# The density of crystals that contain sulfur and a search for a target value

The question here is which of 11 crystals that contain sulfur has a density of 4.8 g/cm³, within 0.1 g/cm³. The density is calculated one candidate at a time with PET-MAD-S 1.6 in UPET.

For every candidate, the mean atomic mass is already available, as shown below.

| candidate | structure | mean atomic mass (u) |
|---|---|---|
| CdS | R3m | 72 |
| HgS | P6_3mc | 116 |
| Cu3AsS4 | I-42m | 49 |
| LuAgS2 | R-3m | 87 |
| InAuS3 | C2/c | 82 |
| Si4Se7S | C2 | 58 |
| Ge3SeS2 | I4/mmm | 60 |
| Pb5Se4S | Immm | 138 |
| Ru2PS2Br | P2_1 | 63 |
| Bi4SeS3I4 | Pm | 127 |
| Zn5Cd5Se8S2 | Cm | 79 |

For crystals that contain sulfur, previous calculations suggest that a higher mean atomic mass usually goes together with a higher density. The search made use of this trend.

The search starts with Cu3AsS4, which gives 4.5 g/cm³. The result lies below the target, so Si4Se7S is tried next, as its mean atomic mass is higher (58 u). It gives 3.8 g/cm³. The result for Si4Se7S does not follow the rule of thumb and lies further from the target. This means that other things besides the mean atomic mass play a part, and the search goes on. Since the result is below the target, a crystal with a higher mean atomic mass is chosen next. This is InAuS3, whose mean atomic mass is 82 u, and it gives 6.1 g/cm³. A linear estimate points to a mean atomic mass of about 68 u. Among the remaining crystals, CdS is closest (72 u). For it, 4.7 g/cm³ is found. This result is close enough to the target of 4.8 g/cm³, so the search ends with this crystal after four runs.